The task is to pick, from 10 crystals that contain lutetium, a crystal whose elastic constant C44 is 117.72 GPa, give or take 5.00 GPa. Each candidate is calculated in turn with PET-OMAD-S, using UPET 0.3.1. Earlier calculations give us the volume per atom of every candidate. These values are collected in the following table.

```
candidate	structure	volume per atom (Å³)
LuAu2	I4/mmm	19.45
Lu4Ag2AuRu	R-3m	20.45
CsLuScAsC	P4mm	29.92
LuCo3B2	P6/mmm	10.23
LuBS3	R-3c	20.57
LuYCo6B4	P6/mmm	10.38
Rb3Lu2P3	R-3m	38.79
LuMg6Sc	P-6m2	22.91
LuTlSe2	R-3m	26.75
LuHg	CsCl type	23.15
```

When we choose among the candidates, a pattern from earlier results helps. In crystals that contain lutetium, those with a larger volume per atom mostly have a lower elastic constant C44.

We begin the search with Rb3Lu2P3. The result is 1.94 GPa. Too low. So the next pick has a smaller volume per atom. LuAu2, with 19.45 Å³, gives 41.61 GPa. Too low, so next comes LuCo3B2 with a smaller volume per atom of 10.23 Å³, giving 120.65 GPa. This lies close enough to 117.72 GPa, so the search ends with this crystal after three runs.